**Effect of biaxial strain in the (10-10) plane on the volume per atom of C (P6_3/mmc)**

The question is which biaxial strain in the (10-10) plane brings the volume per atom of C (P6_3/mmc) to 5.697 Å³, within 0.020 Å³. It is answered with PBE in Quantum ESPRESSO. The data set covers -4.5, -3, -1.5 and 0 % and no other settings.

We start at -4.5 %. This gives 5.232 Å³. The current value is too low. The next setting is -3 %, because stretching a crystal usually gives it more volume. The result is 5.388 Å³. A straight line through the last two runs reaches the target at about 0.0 %. The nearest available setting is 0 %. It gives 5.709 Å³. This is close enough to 5.697 Å³. The search is complete.